Let's find, for Zr2SiGeO8 (R3m), the pressure at which the mean nearest-neighbour distance is 1.706 Å, allowing 0.001 Å either way. The calculations are done with rigid-ion Morse in LAMMPS 22 Jul 2025. Before guessing, remember that the setting can only be 0, 1.5, 3 and 6 GPa, because those are the runs we are able to do.

We start at 0 GPa and get 1.721 Å. So far the result is too high. We know that pressure usually brings the atoms closer together. That points us to 1.5 GPa, which comes out at 1.713 Å. From a linear estimate based on the last two runs, the target should be near 2.8 GPa, so the next run is at 3 GPa, the nearest available, giving 1.706 Å. That is within the tolerance, so we stop.